Searching films that contain cobalt for a given net spin moment per atom

Problem: which of the 13 films that contain cobalt has a net spin moment per atom of 1.813 μB, to within 0.040 μB? The net spin moment per atom is calculated with PBE in CP2K 2026.2, one candidate at a time. Earlier calculations give the density of states near the Fermi level of each candidate, listed below.

```
candidate	crystal structure	film	DOS within 0.2 eV of the Fermi level (states/eV per atom)
CoTe2(001)	Pnnm	5.9 Å	0.5
Al2CoNi(001)	Cmcm	8.2 Å	0.6
TiAl5Co(001)	–	13 Å, Ti at the surface	0.6
FeCoB2(100)	Pmn2_1	6.0 Å	0.6
Co3Ir2Si5(110)	–	10 Å, Ir at the surface	0.4
CoRuSi2(100)	P2_1	9.2 Å	0.5
CoMoSi(110)	half-Heusler	5.9 Å	0.6
Al3CoNi2(010)	Cmmm	6.1 Å	0.5
LaCo2As2(101)	I4/mmm	11.4 Å	0.6
TiCo(110)	–	8 Å, Ti at the surface	0.8
Al2Co3(0001)	–	10 Å, Al at the surface	0.9
Fe2CoCu(110)	Pmmm	6.2 Å	1.2
CoCu(100)	C2/m	4.1 Å	0.9
```

Earlier results for films that contain cobalt show that those with a higher density of states near the Fermi level mostly have a larger net spin moment per atom. This guides the choice.

We begin with CoRuSi2(100), which gives 0.000 μB.

Too low, so Fe2CoCu(110) is tried next, with its higher density of states near the Fermi level of 1.2 states/eV per atom. Result: 1.820 μB.

This crystal therefore meets the requirement, which ends the search.